Finding the right strain along [0001] under uniaxial stress for a chosen transverse strain in BiSbTe2Se (R3m)

For BiSbTe2Se (R3m), the aim is a transverse strain of −0.21 %, within 0.05 %. The question is what strain along [0001] under uniaxial stress gets there, and PET-MAD-S 1.6+D3(BJ) calculations in UPET 0.3.1 answer it. The calculations can only be run at a fixed set of settings: -2.4, -1.2, +1.2 and +2.4 %.

The search opens at +2.4 %, with a result of −0.42 %.

It is well established that a crystal that is stretched in one direction usually shrinks across it. Given that the current value is too low, +1.2 % is the natural next choice, and it yields −0.22 %. That is within the tolerance, so the search ends after two runs.